We look for a crystal among 12 crystals of space group R-3m whose effective hole mass is 0.8 mₑ, within 0.1 mₑ. The effective hole mass is calculated with LDA, using SIESTA 5.4.2, for one candidate after the other. For the structure relaxation, PBEsol was used, which is not the method behind the values shown here.

Earlier calculations give the band gap for every candidate, as shown in the following table.

\begin{tabular}{lr}
\hline
candidate & band gap (eV) \\
\hline
Y4GaN5 & 0.43 \\
Al4GaN5 & 3.03 \\
Si3Ge3N8 & 2.49 \\
Ba3Zr2Nb2O12 & 2.01 \\
Ba2SrZr2Nb2O12 & 2.02 \\
B & 1.42 \\
Sc2AlInN4 & 1.26 \\
SiGe5N8 & 2.02 \\
Pb5Te2S3 & 0.39 \\
TiSi3O8 & 4.16 \\
GeC & 0.56 \\
ScInN2 & 1.78 \\
\hline
\end{tabular}

We can narrow the search with a trend seen in earlier results for crystals of space group R-3m: those with a larger band gap mostly also have a larger effective hole mass.

A first calculation for GeC gives 0.3 mₑ. That is too low. Moving to a larger band gap, we take ScInN2, whose band gap is 1.78 eV. Its result is 0.4 mₑ. Too low. The next choice is Si3Ge3N8, with a larger band gap of 2.49 eV, and it yields 0.8 mₑ. Since this is close enough to 0.8 mₑ, we have found the crystal and stop here after three runs.